## The pressure needed for a set lattice parameter a of AlCu2Au (Heusler)

At which pressure does the lattice parameter a of AlCu2Au (Heusler) reach 6.03 Å, within 0.01 Å? Answered by r2SCAN calculations in the unnamed code. Runs are possible only at 0, 2.5, 5 and 7.5 GPa.

At 7.5 GPa the result is 5.94 Å. So far the value is too low. It is known that pressure usually shortens the lattice parameters, so the next run uses 2.5 GPa and gives 6.00 Å. The last two points, joined by a straight line, give about 0.0 GPa. Closest available is 0 GPa, giving 6.03 Å. This meets the target: 0 GPa, with 6.03 Å, after three runs.